At which biaxial strain in the (001) plane does the strain normal to the plane of ZnH6C2 (P2_1/c) reach 1.460 %, within 0.300 %? Calculations with HSE06+D3(BJ) in the unnamed code answer this. Runs are possible only at the following settings: -2, -1, +1 and +2 %.

Starting at +2 % gives −2.080 %.
The value so far is too low. Since a crystal that is stretched in a plane usually gets thinner across it, the next run uses −1 %, which gives 0.955 %.
Going further, to −2 %, gives 2.209 %.
No available setting gives 1.460 % within the tolerance. It falls between the results for −2 % and −1 %, and the closer of these is −1 %, with 0.955 %. Linear interpolation suggests about −1.4 %.